Locating a crystal with a given longitudinal speed of sound among crystals of four elements

Which of 13 crystals of four elements has a longitudinal speed of sound of 4.77 km/s, to within 0.10 km/s? The longitudinal speed of sound is calculated for one candidate at a time, with PBEsol in the unnamed code. The following table gives the known mean atomic mass for each candidate.

```
candidate           mean atomic mass (u)
Al2GaSbAs2 (P3m1)                     66
LuBi2ClO4 (P4/mmm)                    87
Ga2In2Sb3As (Pmm2)                   101
MgZnCdO3 (P3m1)                       42
AlAgPtRu (F-43m)                     108
GaIn2AsP2 (Cc)                        73
BaSc2B2O7 (R32)                       30
Na3Y2ScO6 (C2/m)                      32
Zr2HfTiN4 (P4/mmm)                    58
Ca6SiBiN2 (Fm-3m)                     51
Zn3TeSeS (P3m1)                       72
MnCoIrGe (F-43m)                      95
Si3Ge2SnC2 (P3m1)                     47
```

To guide the choice, we rely on earlier results for crystals of four elements: where the mean atomic mass is higher, the longitudinal speed of sound is mostly lower. The first candidate is BaSc2B2O7, whose longitudinal speed of sound comes out at 5.82 km/s. This is too high, so the next candidate should have a higher mean atomic mass: Zr2HfTiN4, with 58 u. It gives 7.64 km/s. This result for Zr2HfTiN4 goes against the rule of thumb, moving away from the target. The mean atomic mass is evidently not the only factor, so the search goes on. Since the value is too high, we try AlAgPtRu, whose mean atomic mass is higher at 108 u. The result is 4.79 km/s. This is the crystal we were looking for, so the search stops here.